The task is to find the share of Te replaced by Se at which GeSnSb2Te5 (Cm) has a density of 5.661 g/cm³, within 0.010 g/cm³, using PBE calculations in CP2K 2026.2. Runs are possible at 0, 40, 60, 80 and 100 %, and at no other settings.

The first run, at 0 %, gives 5.880 g/cm³.

With the first run at a limit of the range and its value too high, the remaining candidates all lie on one side. Trying 60 % next gives 5.629 g/cm³.

With the target somewhere between the runs at 0 % and 60 %, a calculation at 40 % follows and yields 5.659 g/cm³.

That is within the tolerance, so the search ends after three runs.

Interpolated between the calculated points, the setting for exactly 5.661 g/cm³ comes to about 39.6 %.